To find the biaxial strain in the (11-20) plane for which the density of ZnTe (P6_422) equals 6.510 g/cm³ within 0.010 g/cm³, we run a series of PBEsol calculations in GPAW 26.7.0. Runs are only possible at the following settings: -3.6, -2.4, -1.2 and 0 %.

The first run, at 0 %, gives 6.420 g/cm³.

So far the value is too low. Since stretching a crystal usually lowers its density, the next run moves to the side that this points to, with -1.2 %, and gives 6.510 g/cm³.

That is within the tolerance, so the search stops here.